Pressure and the mean nearest-neighbour distance of HfTi3Nb2N6 (P3m1)

The task is to locate the pressure for which the mean nearest-neighbour distance of HfTi3Nb2N6 (P3m1) equals 2.143 Å, with a tolerance of 0.001 Å. All runs use PBEsol in the unnamed plane-wave code. Runs can be carried out at 0, 2, 4 and 6 GPa, and at no other settings.

Starting at 0 GPa, the calculation returns 2.148 Å. Given that pressure usually brings the atoms closer together, and that the present value is too high, the setting 4 GPa follows. Its result is 2.139 Å. The last two runs, joined by a straight line, point to roughly 2.2 GPa. Since 2 GPa is the nearest setting available, it is calculated next and gives 2.143 Å. That value is acceptable, and the search is complete.